For SiGe3O8 (R-3), the biaxial strain in the (0001) plane is varied until the volume per atom comes to 8.219 Å³, within 0.030 Å³. The calculations use PBEsol in VASP 6.6.1. The available settings are -2.4, -1.2, 0, +1.2 and +2.4 %, and runs at any other setting are not possible.

The search begins at 0 %, which gives 8.360 Å³. Stretching a crystal usually gives it more volume. With the value too high, −1.2 % is the next setting, and it yields 8.219 Å³. This matches the target within tolerance. Two runs in total.